The task is to find, among 11 crystals that contain hafnium, a crystal whose formation energy is -0.81 eV/atom to within 0.09 eV/atom. I run PBE calculations in VASP for one candidate after another.

I start from the volume per atom of each candidate, known from earlier calculations:

```
candidate                volume per atom (Å³)
HfAl2PbO6 (P4/mmm)                       10.4
Hf2PdPtSiGe (Pmm2)                       19.1
Hf2Si4SnPbO16 (Imm2)                     10.4
HfNiSi (half-Heusler)                    16.1
CaHfTiPbO6 (P-42_1m)                     12.8
HfNbN2 (P-6)                             12.1
Hf2Ta2Cr3Mo5 (P6_3/mmc)                  16.4
HfVO4 (P-4m2)                            10.4
HfNbPb2O6 (P4/mmm)                       14.0
Hf2Ti2Mn2Si5 (Ibam)                      14.9
Hf2TiRuN4 (Pmmm)                         10.8
```

I choose the next candidate using a trend from earlier results: in crystals that contain hafnium, a larger volume per atom mostly comes with a higher formation energy.

First I calculate Hf2TiRuN4, which gives -1.17 eV/atom.

The value falls short of the target, so I move to HfNbN2, whose volume per atom of 12.1 Å³ is larger. The calculation gives -1.36 eV/atom.

With HfNbN2 the value moved the wrong way, which shows that the volume per atom is not the only thing that matters. The search goes on. To bring the value up, I go to a crystal with a larger volume per atom: HfNbPb2O6 (14.0 Å³). It gives -2.27 eV/atom.

Contrary to the rule of thumb, HfNbPb2O6 takes the value further from the target. Evidently the volume per atom does not decide everything, and I continue. To bring the value up, I go to a crystal with a larger volume per atom: Hf2PdPtSiGe (19.1 Å³). It gives -0.86 eV/atom.

That matches the target of -0.81 eV/atom, and I stop after four runs.